Target: surface energy of 0.4 J/m² ± 0.1 J/m² among 8 films with (0001) faces. Candidates are calculated one by one with LDA in VASP. Earlier calculations give the mean nearest-neighbour distance of each candidate:

| candidate | crystal structure | film | mean nearest-neighbour distance (Å) |
|---|---|---|---|
| TaSi(0001) | P6_3/mmc | 19.7 Å | 2.435 |
| Si3N4(0001) | P6_3/m | 4.3 Å | 1.662 |
| Mg3Sn(0001) | P6_3/mmc | 5.1 Å | 3.082 |
| Hf(0001) | P6/mmm | 13.1 Å | 2.835 |
| In3Ni2(0001) | P-3m1 | 5.2 Å | 2.625 |
| Pb(0001) | hcp | 11.7 Å | 3.367 |
| Sb(0001) | R-3m | 18.4 Å | 2.913 |
| Gd2O3(0001) | P-3m1 | 17.3 Å | 2.281 |

In earlier results for films with (0001) faces, mean nearest-neighbour distance and surface energy mostly move in opposite directions: a larger mean nearest-neighbour distance goes with a lower surface energy. The next candidate is chosen on that basis.

The search starts at Hf(0001), which gives a surface energy of 1.9 J/m². To bring the value down, Pb(0001) is chosen for its larger mean nearest-neighbour distance (3.367 Å). Result: 0.4 J/m². That is within the tolerance around the target of 0.4 J/m², so this crystal is the answer. The search took two runs.